## Searching crystals of space group R-3m for a wanted band gap

Which of 12 crystals of space group R-3m has a band gap of 4.2 eV, within 0.1 eV? To answer this, we run PBE calculations in GPAW 26.7.0, one candidate at a time. The following table gives the mean atomic mass for each candidate, which is known before the search.

| candidate | mean atomic mass (u) |
|---|---|
| KInS2 | 55 |
| BaMgC2O6 | 28 |
| NaLuO2 | 57 |
| GaP | 50 |
| NaInO2 | 42 |
| BaNb2V2O11 | 38 |
| Co7AgO8 | 41 |
| Rb2Sn2O3 | 65 |
| CoAgO2 | 50 |
| Ti2Co3Ag | 63 |
| CaZrAs2 | 70 |
| HgPbSe2 | 141 |

Earlier results for crystals of space group R-3m show that those with a higher mean atomic mass mostly have a smaller band gap. I use this to guide the choice. We start with Ti2Co3Ag, whose band gap comes out at 0.0 eV. This is below the target, so we pick a crystal with a lower mean atomic mass next: BaMgC2O6, with a mean atomic mass of 28 u. It gives 4.1 eV. The search stops here, after two runs, because this crystal meets the target closely enough.